This memo sets out a search among 14 crystals of space group Cm that contain sulfur for a Debye temperature of 176.45 K within 5.00 K, calculating one candidate at a time with PBE in the unnamed code. For each candidate, the volume per atom from previous calculations is tabulated below.

\begin{tabular}{lr}
\hline
candidate & volume per atom (Å³) \\
\hline
Sn4TeSe2S5 & 26.620 \\
Zn3CdSeS3 & 22.409 \\
Zn3PbTe2SeS & 28.242 \\
Cd6Te3Se2S & 32.164 \\
Cd6TeSe2S3 & 28.807 \\
MnZnS2 & 20.582 \\
In8TeSeS6 & 27.894 \\
Zn3HgTe2SeS & 27.178 \\
Sn4Se5S3 & 26.770 \\
Sn4Te2SeS5 & 27.559 \\
ZnHg2Te2S & 30.718 \\
Tl3AsSeS2 & 30.095 \\
Cd3TeSeS & 30.442 \\
Li4GeCS6 & 20.383 \\
\hline
\end{tabular}

In crystals of space group Cm that contain sulfur, earlier calculations show the Debye temperature tending to be lower when the volume per atom is larger. Candidates are chosen with this in mind.

1. Starting with Zn3PbTe2SeS, the Debye temperature comes out at 169.42 K.
2. The value falls short of the target. We therefore moved to In8TeSeS6, whose volume per atom is smaller at 27.894 Å³, and obtained 178.64 K.

That matches the target of 176.45 K, so this is the crystal being looked for.